## Searching over the pressure for a wanted lattice parameter b in CaHf2PbO6 (Amm2)

We look for the pressure that brings the lattice parameter b of CaHf2PbO6 (Amm2) to 8.051 Å (tolerance 0.009 Å), calculating with PBEsol in VASP. Calculations can be done at 0, 2.5, 5 and 10 GPa and at no other setting.

We start at 5 GPa and get 7.954 Å. So far the result is too low. We know that pressure usually shortens the lattice parameters. That points to 0 GPa, which gives 8.047 Å. Close enough to the target of 8.051 Å. The search ends after two runs.